For TaW3Si8 (Pmmm), the biaxial strain in the (001) plane is varied until the calculated density equals 9.20 g/cm³ within 0.02 g/cm³. All runs use PBE in VASP. Only the following settings can be evaluated: 0, +1, +2 and +3 %.

The first run, at 0 %, gives 9.51 g/cm³. The value so far is too high. Since stretching a crystal usually lowers its density, the next run uses +2 %, which gives 9.20 g/cm³. This meets the tolerance, and the search is complete after two runs.